With PET-MAD-S 1.6 in UPET, the density of 15 crystals of two elements is calculated in turn to find one within 0.500 g/cm³ of 5.706 g/cm³.

Each candidate comes with a known mean atomic mass, listed below.

```
candidate   structure  mean atomic mass (u)
GaPd        CsCl type                    88
Hf2Au          I4/mmm                   185
MoC2           P6_222                    40
PtSi             Pnma                   112
PtPb4            Ccce                   205
TiNi           P2_1/m                    53
Si7Ge            P3m1                    34
Co3O4           Fd-3m                    34
Cu5W           P6_322                    84
W4C3             Cmmm                   110
ZrIn3      Cu3Au type                   109
OsPb            P2_13                   199
V2Al           I4/mmm                    43
WO3           P-42_1m                    58
Mg3Cu5           Amm2                    49
```

In earlier results for crystals of two elements, mean atomic mass and density mostly rise together, a higher mean atomic mass coming with a higher density. The next candidate is chosen accordingly.

For GaPd, the first candidate, the density is 10.109 g/cm³.

This is above the target. A candidate with a lower mean atomic mass should help, and Si7Ge has one, at 34 u. Its result is 2.727 g/cm³.

Through the last two results, a straight line meets the target near a mean atomic mass of 56 u. WO3, with 58 u, is closest of those left and gives 6.915 g/cm³.

This is more than the target, which points toward a lower mean atomic mass. V2Al, with 43 u, gives 5.070 g/cm³.

By a straight line through the last two points, the target lies at a mean atomic mass near 48 u. The closest candidate left, Mg3Cu5 at 49 u, yields 5.675 g/cm³.

That meets the target of 5.706 g/cm³, and the search stops after five runs.